We search 13 crystals of two elements for a minimum optical phonon frequency of 116.3 cm⁻¹, allowing 5.0 cm⁻¹. The candidates are calculated one after another with PET-MAD-S 1.6, using UPET 0.3.1.

From earlier calculations we know the volume per atom of each candidate. These values are collected below.

```
candidate   structure  volume per atom (Å³)
Ta3Pd2         I4/mmm                16.729
Hf2Ag          I4/mmm                20.425
SnS2             Pa-3                21.216
Nb3Mo           Fm-3m                17.467
Ta2Ga3           P4/m                15.974
V2Al           I4/mmm                14.068
Ge4Sn           I-4m2                25.384
AgW3             P2/m                16.221
Ge3Sb5           P4mm                28.332
InPd5             R32                15.657
ScPt3      Cu3Au type                15.775
SnS              Pnma                25.343
Si3P4            P31c                20.655
```

Earlier results for crystals of two elements show that those with a larger volume per atom mostly have a lower minimum optical phonon frequency. This guides the choice.

1. We begin with Nb3Mo. Its minimum optical phonon frequency comes out as 160.4 cm⁻¹.
2. To bring the value down, we pick a crystal whose volume per atom is larger: SnS2, at 21.216 Å³. The result is 61.8 cm⁻¹.
3. A linear estimate based on the last two results points to a volume per atom of about 19.144 Å³. We take Hf2Ag, whose volume per atom of 20.425 Å³ is closest among those left, and get 113.1 cm⁻¹.

Hf2Ag meets the target with 113.1 cm⁻¹, after three runs.